### Dependence of the bulk modulus of TiN (rock salt) on share of Ti replaced by In

At which share of Ti replaced by In does the bulk modulus of TiN (rock salt) come to 179 GPa, within a tolerance of 5 GPa? This is established through calculations with PBEsol using VASP. Only the settings 0, 25, 50, 75 and 100 % are accessible to calculation.

An initial calculation at 0 % yields 300 GPa. At the limit of the range the value obtained was higher than required. The search therefore moves inward to 50 %, for which the calculation gives 215 GPa. According to a linear estimate from the last two runs, the target lies at about 71 %. The calculation is carried out at 75 %, the nearest available setting, and produces 191 GPa. Since the previous change was in the right direction but too small, the setting is advanced to 100 %, where the result is 179 GPa. The target is thereby reached within the tolerance, and the search closes after four runs.